Target: a volume per atom of 19.227 Å³ for WMoP2I2 (P-6m2), within 0.050 Å³. Variable: pressure. Method: PBE+D3(BJ) in GPAW 26.7.0. For this search, runs are limited to 0, 1, 2, 3 and 4 GPa.

Starting point: 0 GPa, with a result of 19.936 Å³. With the result too high, the search turns to the side indicated by physics: pressure lowers the volume per atom. Accordingly, 2 GPa is run next and returns 19.418 Å³.

The last two runs define a straight line that meets the target at about 2.7 GPa. At 3 GPa, the nearest setting available, the result is 19.192 Å³. This meets the target of 19.227 Å³ within the tolerance, and the search is complete after three runs.